Using the strain along [0001] under uniaxial stress to bring the mean nearest-neighbour distance of Al3SbAs2 (P3m1) to a chosen value

We wanted to find the strain along [0001] under uniaxial stress at which Al3SbAs2 (P3m1) had a mean nearest-neighbour distance of 2.4807 Å, give or take 0.0010 Å. For that we ran PBEsol in VASP. Only the settings -1.5, -0.75, 0, +0.75 and +1.5 % are admissible for the calculations.

To begin with we ran at 0 %, and the result was 2.4926 Å. Since stretching a crystal usually moves its atoms apart, and our value was too high, we went to -0.75 % next. It came out at 2.4862 Å. The linear estimate from the last two runs put the target at about -1.39 %, so we went to -1.5 %, the nearest available setting. That gave 2.4801 Å. That landed within the tolerance, which ended the search.

The runs we described are gathered here in the order in which we carried them out.

| strain (%) | mean nearest-neighbour distance (Å) |
|---|---|
| 0 | 2.4926 |
| -0.75 | 2.4862 |
| -1.5 | 2.4801 |